GeSn2N4 (P2_1/m): setting the density through the choice of strain along [001] under uniaxial stress

Which strain along [001] under uniaxial stress brings the density of GeSn2N4 (P2_1/m) to 5.680 g/cm³, within 0.004 g/cm³? Calculations with r2SCAN in VASP 6.6.1 can answer this. Runs are possible at -1.5, 0, +1.5 and +3 % and at no other settings.

At +3 %, the calculation gives 5.657 g/cm³. Because stretching a crystal usually lowers its density, and the current value is too low, the appropriate next step is 0 %. The run there gives 5.708 g/cm³.

Drawing a straight line through the two most recent points puts the target near +1.6 %, so the next run is at +1.5 %, the closest setting available, and it yields 5.682 g/cm³. This meets the target within the tolerance. The search is complete after three runs.